# Search over strain along [110] under uniaxial stress for a chosen density of HfCoNiSi2 (I-4m2)

Which strain along [110] under uniaxial stress brings the density of HfCoNiSi2 (I-4m2) to 8.980 g/cm³, give or take 0.004 g/cm³? The answer comes from PBEsol calculations in VASP. No values are stored for settings other than -1, -0.5, 0, +0.5 and +1 %.

The first run, at 0 %, gives 8.934 g/cm³.

It is known that stretching a crystal usually lowers its density. With the current value too low, the next setting is -1 %, and it gives 8.978 g/cm³.

That result is close enough to 8.980 g/cm³, and the search stops after two runs.